Finding the wanted volume per atom among crystals that contain vanadium

You want to know which of 9 crystals that contain vanadium comes to a volume per atom of 13.34 Å³, give or take 0.40 Å³. I work through them one at a time with PBEsol in the unnamed plane-wave code. Each candidate's mean atomic mass, already known beforehand, is in the table below.

```json
[
  {"candidate": "VB2", "structure": "P6/mmm", "mean atomic mass (u)": 24},
  {"candidate": "VGaCu4O8", "structure": "I-4m2", "mean atomic mass (u)": 36},
  {"candidate": "ScVH2", "structure": "Pmmm", "mean atomic mass (u)": 24},
  {"candidate": "V2SiC", "structure": "R-3m", "mean atomic mass (u)": 35},
  {"candidate": "TaVSi2", "structure": "P-6m2", "mean atomic mass (u)": 72},
  {"candidate": "LuVCd", "structure": "Fmm2", "mean atomic mass (u)": 113},
  {"candidate": "VP2", "structure": "C2/m", "mean atomic mass (u)": 38},
  {"candidate": "Ti2NbVO8", "structure": "Pmmm", "mean atomic mass (u)": 31},
  {"candidate": "VAlC2", "structure": "R-3m", "mean atomic mass (u)": 25}
]
```

Among crystals that contain vanadium, a higher mean atomic mass mostly goes with a larger volume per atom, according to earlier results. That guides which candidate I try.

1. For TaVSi2, the first candidate, the volume per atom comes out at 19.21 Å³.
2. The value is too high. Next is Ti2NbVO8, with a lower mean atomic mass of 31 u, and it gives 10.57 Å³.
3. From the last two results, a straight line gives about 44 u for the mean atomic mass. I take VP2 (38 u), the nearest candidate left, and get 13.25 Å³.

This lies within the tolerance, so the search ends with this crystal after three runs.